Which strain along [111] under uniaxial stress gives TiN (rock salt) a maximum zone-centre phonon frequency without LO shift of 547.81 cm⁻¹? The tolerance is 0.40 cm⁻¹. Runs with MEAM in LAMMPS 22 Jul 2025 settle this. Each run must use one of the settings -0.75, 0, +0.75 and +1.5 %.

The search starts at 0 %. The value there is 545.04 cm⁻¹. This is too low. One run does not show which way to go. A second run at +0.75 % gives 542.48 cm⁻¹.

The last two runs define a straight line. It meets the target at about -0.81 %. At -0.75 %, the nearest setting, the value is 548.06 cm⁻¹. This lies within the tolerance, and the search ends.

Table of runs, in order of calculation:

```
strain (%)  max. phonon at Γ, no LO shift (cm⁻¹)
0                                         545.04
0.75                                      542.48
-0.75                                     548.06
```